Selecting among crystals that contain boron by band gap

For 11 crystals that contain boron, the band gap is calculated with LDA in PySCF 2.15.1, candidate by candidate, until one reaches 2.204 eV within 0.200 eV. Before these calculations, all structures had been relaxed with r2SCAN. The table below gives the known mean atomic mass for every candidate.

| candidate | structure | mean atomic mass (u) |
|---|---|---|
| Al7BN8 | P3m1 | 19 |
| AlBN2 | Pmc2_1 | 16 |
| B6As | R-3m | 20 |
| MoB2 | P6/mmm | 39 |
| ZrB2 | P6/mmm | 38 |
| InB2PN2 | P3m1 | 33 |
| B6Sb | R-3m | 27 |
| Ga2BP3 | Cmc2_1 | 41 |
| GaB2PN2 | P3m1 | 25 |
| AlGaB4N6 | Pm | 19 |
| GaBP2 | Cm | 36 |

Among crystals that contain boron, a higher mean atomic mass mostly goes with a smaller band gap, according to earlier results. This guides the choice of candidates.

The first candidate is GaBP2, with a band gap of 0.920 eV. To raise the result, the search moves to a lower mean atomic mass, choosing B6Sb (27 u). Its result is 2.176 eV. The value meets the target 2.204 eV within the tolerance, so this crystal is the result of the search.